To find the strain along [11-20] under uniaxial stress at which WN (WC type) attains a Fermi velocity of 7.046 ×10⁵ m/s, within 0.004 ×10⁵ m/s, we performed a series of PBE calculations with CP2K. Since runs are possible only at -1.5, -0.75, 0, +0.75 and +1.5 %, the answer is restricted to these values.

At 0 %, the initial run gives 7.057 ×10⁵ m/s. With the value above the target and only one run available, we probed the dependence with a calculation at +1.5 %, which gives 7.005 ×10⁵ m/s. The target therefore lies between the results at 0 % and +1.5 %, so the next calculation was made at +0.75 %, between the two. It gives 7.039 ×10⁵ m/s. The search ended without a suitable setting. The results for the neighbouring settings 0 % and +0.75 % bracket the target of 7.046 ×10⁵ m/s, but neither lies within the tolerance. The closer of the two is +0.75 %, at 7.039 ×10⁵ m/s, and linear interpolation between them places the target at about +0.46 %.

For completeness, every run discussed in this section is collected in the following table, arranged in the order in which it was carried out.

```
strain (%)  mean Fermi velocity (×10⁵ m/s)
0                                    7.057
1.5                                  7.005
0.75                                 7.039
```